Screening crystals that contain gallium by bulk modulus

Which of 11 crystals that contain gallium has a bulk modulus of 183 GPa, within 5 GPa? Bulk modulus is calculated one candidate at a time with PW91 in GPAW.

The volume per atom of each candidate is known from earlier calculations.

| candidate | volume per atom (Å³) |
|---|---|
| ScGaN2 (P4/mmm) | 10.754 |
| GaN (wurtzite) | 12.106 |
| AlGaSbP (Pmm2) | 25.157 |
| GaBP2 (P3m1) | 16.280 |
| GaAs (zinc blende) | 23.899 |
| GaSb (zinc blende) | 29.819 |
| GaN (NiAs type) | 10.065 |
| GaAl3As4 (P-43m) | 23.595 |
| GaAlAs2 (P-4m2) | 23.696 |
| GaP (zinc blende) | 21.233 |
| Ga3AlAs4 (P-43m) | 23.791 |

Earlier results for crystals that contain gallium show that those with a larger volume per atom mostly have a lower bulk modulus. This guides the choice.

1. First candidate: Ga3AlAs4, bulk modulus 65 GPa.
2. The value lies below the target, and a candidate with a smaller volume per atom is taken: ScGaN2 (10.754 Å³), which gives 198 GPa.
3. Linear estimate from the last two results: volume per atom about 12.224 Å³. Closest remaining is GaN (wurtzite), at 12.106 Å³, giving 185 GPa.

It is within tolerance, so this is the crystal sought.